**Finding the pressure at which TiMoN2 (P6_3/mmc) reaches a target mean nearest-neighbour distance**

The mean nearest-neighbour distance of TiMoN2 (P6_3/mmc) is to reach 2.126 Å, within 0.002 Å, by a suitable choice of pressure. Calculations with PBEsol in VASP find it. Only the settings 0, 4, 8, 12 and 16 GPa can be used for runs.

Run 1, at 12 GPa, gives 2.110 Å.

With the value too low and given that pressure usually brings the atoms closer together, the search moves to 4 GPa. Result: 2.126 Å.

The result meets the target 2.126 Å within the tolerance, so no further run is needed.